### Zn2CdS3 (P3m1): finding the biaxial strain in the (0001) plane for a given in-plane stress

Target: an in-plane stress of -1.3 GPa for Zn2CdS3 (P3m1), within 0.2 GPa. Variable: biaxial strain in the (0001) plane. Method: PET-OMat-S in UPET. The set of possible settings is fixed. It consists of -1.6, -0.8, +0.8 and +1.6 %.

A first calculation at -1.6 % yields -1.9 GPa. Because more stretching needs more tensile stress and the current value is too low, the next setting to try is +0.8 %. This yields 0.9 GPa. From the last two runs, a straight line puts the target at about -1.09 %. At -0.8 % the value is -0.9 GPa. No setting reaches -1.3 GPa within the tolerance. The two neighbouring settings -1.6 % and -0.8 % give results on either side of it. Of these, -0.8 % is closer, with -0.9 GPa. Drawing a straight line between the results gives roughly -1.12 %.

For reference, all runs are shown below in order of execution.

```
strain (%)  in-plane stress (GPa)
-1.6                         -1.9
0.8                           0.9
-0.8                         -0.9
```